# Searching crystals of space group I-4 for a given band gap

To find a crystal with a band gap of 0.927 eV, within 0.050 eV, candidates from a set of 14 crystals of space group I-4 are calculated one by one. The calculations use PBEsol in SIESTA 5.4.2. The table below lists the formation energy of each candidate, taken from earlier calculations.

```
candidate   formation energy (eV/atom)
MnGa2S4                        -0.7093
LaPS4                          -1.0877
BiPS4                          -0.3592
YPS4                           -0.9863
NbPS4                          -0.4042
GaCuHg2Te4                     -0.1756
AlTlHgTe4                      -0.2518
SiSnPb2P4                       0.0832
MgGaInTe4                      -0.4445
Lu4GeSnTe2                     -0.3844
AlCuHg2Se4                     -0.4485
CdCu2GeTe4                      0.0018
LiGaHg2Te4                     -0.3973
ScPS4                          -0.9585
```

Among crystals of space group I-4, earlier results suggest that the band gap mostly falls as the formation energy rises. The search uses this to choose the next candidate. The first candidate is CdCu2GeTe4, and its band gap comes out as 0.000 eV. Too low, so the next choice is MnGa2S4, whose formation energy is lower (-0.7093 eV/atom). The result is 0.916 eV. This crystal meets the target of 0.927 eV, which ends the search.